Worked exercise: from a list of 11 crystals of space group Cmmm that contain silicon, identify one with a maximum zone-centre phonon frequency without LO shift of 403.01 cm⁻¹, give or take 20.00 cm⁻¹. The calculations use PBEsol in VASP 6.6.1 and are done one by one. From earlier calculations, the bulk modulus of each candidate is already known, as listed below.

```
candidate  bulk modulus (GPa)
Si2GeSnO8                 250
Hf2SiGeO8                 243
HfSiO4                    259
ZrSiO4                    248
TiVSi2                    160
W3MoSi8                   230
TiSi                      144
TiSiO4                    257
VWSi4                     205
TaSi                      193
SiSn2PbO8                 193
```

For crystals of space group Cmmm that contain silicon, earlier results indicate that the maximum zone-centre phonon frequency without LO shift is mostly higher where the bulk modulus is higher. We let this steer the search. The search opens with TiSi, which gives 364.91 cm⁻¹. Too low, so a higher bulk modulus is wanted. We take TiVSi2 (160 GPa), which yields 395.64 cm⁻¹. With this result we have found the crystal sought, and the search ends.